Problem: find the biaxial strain in the (0001) plane for which the band gap of SiC (P3m1) equals 2.260 eV within a tolerance of 0.020 eV. Calculations use r2SCAN in the unnamed plane-wave code. All structures had been relaxed with PBEsol before these calculations were made. Consider only 0, +1.2, +2.4 and +3.6 %, since runs at any other setting are not possible here.

The run at 0 % returns 2.372 eV. The first value is too high, and it was obtained at an end of the range. Only one direction is left. Setting +1.2 % gives 2.320 eV. From the last two runs, a linear estimate gives +2.6 %. The run at the nearest setting, +2.4 %, yields 2.227 eV. Result. Between +1.2 % and +2.4 % there is no further setting, and the target 2.260 eV lies between their results. Neither is within the tolerance. The best available choice is +2.4 %, which gives 2.227 eV. Interpolating linearly, the target corresponds to about +2.0 %.